**Basal-plane phonon-limited resistivity at 300 K screening of crystals of space group P-3m1 against a target value**

The aim is to find which of 13 crystals of space group P-3m1 has a basal-plane phonon-limited resistivity at 300 K of 35.05 μΩ cm, to within 1.00 μΩ cm. The basal-plane phonon-limited resistivity at 300 K is calculated for one candidate at a time with PBEsol in the unnamed code.

The Drude plasma energy of each candidate is known from earlier calculations and is listed below.

```
candidate  Drude plasma energy (eV)
HfTi2C2N                      5.109
TaVC2                         4.353
Zr2TiC3                       3.294
NbMo2                         8.169
NiAgSn2                       6.442
Y3Mg2Zn                       3.011
Sc3Sb2S                       3.295
Zr2TaC3                       5.099
HfTaC2                        5.003
Al3Ni2                        5.376
NbAl2Ru3                      3.720
CuAgSn2                       7.474
HfTi2C3                       3.591
```

The choice is guided by earlier results for crystals of space group P-3m1, in which a higher Drude plasma energy usually accompanies a lower basal-plane phonon-limited resistivity at 300 K.

1. The first candidate is CuAgSn2, whose basal-plane phonon-limited resistivity at 300 K comes out at 6.99 μΩ cm.
2. With the value below the target, a candidate with a lower Drude plasma energy is needed, and HfTaC2 (5.003 eV) gives 35.63 μΩ cm.

This crystal is therefore the one being looked for.